For MgMn6Ga3As3 (P-6m2), we look for the biaxial strain in the (0001) plane at which the density comes to 6.757 g/cm³ within 0.010 g/cm³. All runs use PET-OMat-S and are done in UPET 0.3.1. Runs can be done at 0, +0.8, +1.6 and +2.4 %, but not at any setting in between or beyond.

We start at +0.8 % and get 6.928 g/cm³. Physics helps here: stretching a crystal usually lowers its density. As the current value is too high, we move to +1.6 %. The result is 6.839 g/cm³.

Drawing a straight line through the last two points puts the target near +2.34 %, so we run at +2.4 %, the closest setting available, and get 6.752 g/cm³. This lies within the tolerance, and we stop here after three runs.